Which of 9 crystals of space group Imm2 that contain phosphorus has a minimum optical phonon frequency of 80 cm⁻¹, within 2 cm⁻¹? The minimum optical phonon frequency is calculated with PBEsol in VASP 6.6.1 for one candidate at a time. Values of the bulk modulus for all candidates are available from earlier calculations and appear below.

```
candidate   bulk modulus (GPa)
GaB2P3                     133
CuSi2P3                    105
Al2GaP3                     86
Al5As2P3                    80
In3AsP2                     63
Ga3Sb2P                     61
Ga2InP3                     78
GaInBP3                     95
Al2B3As2P3                 116
```

Earlier results for crystals of space group Imm2 that contain phosphorus show that those with a higher bulk modulus mostly have a higher minimum optical phonon frequency, which guides the choice among these candidates.

For Ga2InP3, the first candidate, the result is 76 cm⁻¹. That is too low, so a crystal with a higher bulk modulus comes next: Al5As2P3, whose bulk modulus is 80 GPa. It gives 79 cm⁻¹. Since this is within the tolerance of the target value, this crystal is the one that was looked for, found after two runs.